This section searches 9 crystals with the Heusler structure for one with a maximum zone-centre phonon frequency without LO shift of 148 cm⁻¹ within 4 cm⁻¹. Each candidate's maximum zone-centre phonon frequency without LO shift is calculated in turn with r2SCAN, using GPAW 26.7.0.

The candidates, with their previously known mean atomic masses, are these:

| candidate | mean atomic mass (u) |
|---|---|
| YInAu2 | 149.4 |
| TaAlFe2 | 79.9 |
| LiIn2Pd | 85.8 |
| Al2CoRu | 53.5 |
| Li2MgPb | 61.3 |
| TiAlNi2 | 48.1 |
| FeCo2Ge | 61.6 |
| LiGa2Pd | 63.2 |
| LiAl2Pd | 41.8 |

The choice is guided by earlier results for crystals with the Heusler structure, in which a higher mean atomic mass usually accompanies a lower maximum zone-centre phonon frequency without LO shift. The search starts with LiAl2Pd, which gives 442 cm⁻¹. Since the result is above the target, YInAu2 is chosen next for its higher mean atomic mass of 149.4 u. Its result is 149 cm⁻¹. With this the search is complete after two runs: this is the crystal required.